Among 11 crystals that contain magnesium, the one with a band gap of 2.231 eV, within 0.100 eV, was sought by calculating one candidate after another with r2SCAN in VASP.

Earlier calculations give the mean nearest-neighbour distance of every candidate, and these values are collected in the following table.

| candidate | structure | mean nearest-neighbour distance (Å) |
|---|---|---|
| Mg5TeSe3S | Cm | 2.641 |
| YMgPt | P-62m | 2.839 |
| MgPd3 | I4/mmm | 2.772 |
| MgSiP2 | I-42d | 2.323 |
| MgPbTeSe | P3m1 | 2.723 |
| MgTi | R-3m | 2.916 |
| Mg4TeSe3 | P3m1 | 2.596 |
| Mg2TiSiO6 | R3 | 1.854 |
| Li2MgSnSe3S | Pc | 2.465 |
| Mg2ZnSnO4 | Cmmm | 2.186 |
| Mg2SeS | Fmmm | 2.627 |

Earlier results for crystals that contain magnesium show that those with a larger mean nearest-neighbour distance mostly have a smaller band gap, and this guided the choice of candidates.

The search begins with Mg2SeS, which gives a band gap of 2.740 eV. Being too high, the result leads to MgPd3, a candidate with a larger mean nearest-neighbour distance of 2.772 Å. Its calculation gives 0.000 eV. The two most recent results, joined by a straight line, point to a mean nearest-neighbour distance near 2.654 Å, and Mg5TeSe3S, with 2.641 Å the closest of those left, gives 2.176 eV. Mg5TeSe3S meets the target with 2.176 eV, close to 2.231 eV, after three runs in all.